**Matching a desired Debye temperature within a set of crystals of three elements**

Which of 9 crystals of three elements reaches a Debye temperature of 107.2 K, within 10.0 K? To answer this, I computed the Debye temperature of one candidate at a time with PET-MAD-S 1.6 in UPET 0.3.1. Earlier calculations provide the mean nearest-neighbour distance for each of the candidates. These values are collected in the table below.

| candidate | mean nearest-neighbour distance (Å) |
|---|---|
| MgCd3O4 (Pm-3m) | 2.31 |
| Al5Sb3As2 (R3m) | 2.55 |
| ZnPbS2 (R-3m) | 2.68 |
| RbBaI3 (Pnma) | 3.50 |
| VWC (I-4m2) | 2.01 |
| Ge4Te3S (Pm-3m) | 2.93 |
| TiVSi2 (R-3m) | 2.46 |
| ScInTe2 (R-3m) | 3.05 |
| Cd5TeSe4 (I-4m2) | 2.68 |

For crystals of three elements, previous results indicate that the Debye temperature is mostly lower when the mean nearest-neighbour distance is larger. This guided my selection. I began with Al5Sb3As2 and found a Debye temperature of 307.9 K. That is too high. Moving to a larger mean nearest-neighbour distance, I calculated Ge4Te3S, whose mean nearest-neighbour distance is 2.93 Å, and found 290.2 K. The result lies above the target, which calls for a larger mean nearest-neighbour distance. I took RbBaI3, at 3.50 Å, and its calculation gave 109.9 K. This matches the target of 107.2 K within the tolerance, so the search ended here after three runs.